Here is a search problem. For CuBiSbCl (P3m1), at which pressure does the lattice parameter a come to 3.9508 Å within 0.0040 Å? The runs use PBE+D3(BJ) in VASP. The available settings are limited to 0, 0.5, 1 and 2 GPa.

Our first try is at 0 GPa, and it comes out at 4.0220 Å. The current value is too high, and pressure usually shortens the lattice parameters. Both together point to 0.5 GPa as the next setting. Running it gives 4.0030 Å. From the last two results, a straight line suggests about 1.87 GPa. So we try 2 GPa, the nearest available setting. The result is 3.9517 Å. That is within the tolerance of the target, so no further runs are needed.